Which of 10 crystals of space group F-43m that contain oxygen has a refractive index of 2.273, within 0.030? We calculate the refractive index one candidate at a time with PBEsol in VASP. The table below lists the minimum direct gap for each candidate, taken from earlier calculations.

```
candidate   minimum direct gap (eV)
MgSc4CdO8                       3.5
Mg4HfSiO8                       4.3
BaCaZrTiO6                      2.4
BaNaCeAsO6                      1.7
BaSrZrTiO6                      2.4
SrTaSbO6                        2.9
Na4WMoO8                        4.6
BaNaZrNbO6                      2.3
CsLiMoO4                        4.6
LiLaHfTiO6                      2.4
```

We choose candidates with one rule in mind: in earlier results for crystals of space group F-43m that contain oxygen, those with a larger minimum direct gap mostly had a lower refractive index.

1. The first candidate is SrTaSbO6, with a refractive index of 2.111.
2. Because the result is too low, BaNaZrNbO6 is calculated next. Its minimum direct gap of 2.3 eV is smaller, and it yields 2.293.

The value is within the tolerance, so the search ends with this crystal after two runs.